This study searches among 9 crystals of three elements for one with a density of 5.16 g/cm³, to within 0.20 g/cm³, calculating candidates one by one with PBE in VASP.

The table below gives the known mean atomic mass of every candidate.

```json
[
  {"candidate": "TiNbRu2 (Heusler)", "mean atomic mass (u)": 85.73},
  {"candidate": "LaGaSe3 (R-3c)", "mean atomic mass (u)": 89.11},
  {"candidate": "Hf3TiN2 (Cc)", "mean atomic mass (u)": 101.89},
  {"candidate": "NiReP (P-62m)", "mean atomic mass (u)": 91.96},
  {"candidate": "Ga2SbAs (Ima2)", "mean atomic mass (u)": 84.03},
  {"candidate": "Ga3As2N (I-4m2)", "mean atomic mass (u)": 62.17},
  {"candidate": "Cu2Se3S (Pm)", "mean atomic mass (u)": 66.01},
  {"candidate": "TiReSi (P-62m)", "mean atomic mass (u)": 87.39},
  {"candidate": "TiAl6W (P4/mmm)", "mean atomic mass (u)": 49.20}
]
```

In earlier results for crystals of three elements, candidates with a higher mean atomic mass have mostly had a higher density. This is used here to narrow the choice.

The first candidate is Hf3TiN2, and its density comes out as 11.48 g/cm³. To bring the value down toward the target, we move to a lower mean atomic mass with Cu2Se3S, whose mean atomic mass is 66.01 u. Its result is 5.70 g/cm³. Joining the last two results with a straight line points to a mean atomic mass of about 62.66 u. Among those still untried, Ga3As2N (62.17 u) is nearest, and its result is 5.39 g/cm³. The result lies above the target, so the next choice is TiAl6W, with a lower mean atomic mass of 49.20 u. This gives 5.29 g/cm³. That value is close enough to the target of 5.16 g/cm³, so this crystal is the one sought.